For TiFe2Si (Heusler), we look for the thickness of a film with (110) faces that brings the Sommerfeld coefficient to 3.45 mJ/(K²·mol of atoms), to within 0.20 mJ/(K²·mol of atoms), using PBEsol+DMFT calculations in w2dynamics 1.1.5 on the bands of Quantum ESPRESSO 7.5. Structure relaxation was done separately, with r2SCAN, ahead of the calculations reported here. DMFT describes the paramagnet at 600 K. Runs can be done only at 4, 6, 8 and 9.9 Å, and at no other settings.

First up is 6 Å, giving 4.07 mJ/(K²·mol of atoms). This is too high, and the right direction is not yet known. At 4 Å, the second run gives 6.51 mJ/(K²·mol of atoms).

The last step went the wrong way, so the next run is at 8 Å, on the other side. It gives 3.50 mJ/(K²·mol of atoms). This is close enough to 3.45 mJ/(K²·mol of atoms), and the search ends.